Candidates: 10 crystals of space group Imma. Target band gap 1.77 eV ± 0.10 eV. One calculation per candidate, PBEsol, CP2K 2026.2.

Earlier calculations give the following mean nearest-neighbour distance for the candidates.

```
candidate  mean nearest-neighbour distance (Å)
ZrSnSe4                                   2.71
GeSnSe4                                   2.63
LaAlO3                                    2.02
CaTa2SnO7                                 2.05
TiSnSe4                                   2.60
Sn                                        3.08
HfSnSe4                                   2.69
Si2GeN4                                   1.84
BaPbO3                                    2.31
LuAlO3                                    1.95
```

Previous results for crystals of space group Imma: larger mean nearest-neighbour distance, mostly smaller band gap. Used to order the candidates.

Began with CaTa2SnO7, which gives 1.17 eV. Below target, so smaller mean nearest-neighbour distance next: Si2GeN4, mean nearest-neighbour distance 1.84 Å, gives 1.71 eV. This crystal fits. No further candidates checked.